The task is to find, among 11 crystals with the fcc structure, a crystal whose elastic constant C11 is 486 GPa within 20 GPa. Each candidate is calculated in turn with PET-OMAD-S, using UPET. Earlier calculations have provided the mean nearest-neighbour distance for every candidate. These are collected in the following table.

| candidate | mean nearest-neighbour distance (Å) |
|---|---|
| Al | 2.839 |
| Pt | 2.768 |
| Rh | 2.671 |
| Au | 2.883 |
| K | 4.649 |
| Ca | 3.855 |
| Sr | 4.189 |
| Ag | 2.864 |
| Sn | 3.338 |
| Pb | 3.490 |
| Fe | 2.407 |

We are guided by earlier results for crystals with the fcc structure: within this group, a larger mean nearest-neighbour distance mostly goes with a lower elastic constant C11.

We begin with Sr, and its elastic constant C11 is found to be 15 GPa. The target has not been reached, and so the next choice is Rh, with a smaller mean nearest-neighbour distance (2.671 Å). This gives 473 GPa. This is the crystal that meets the target of 486 GPa, and we stop after two runs.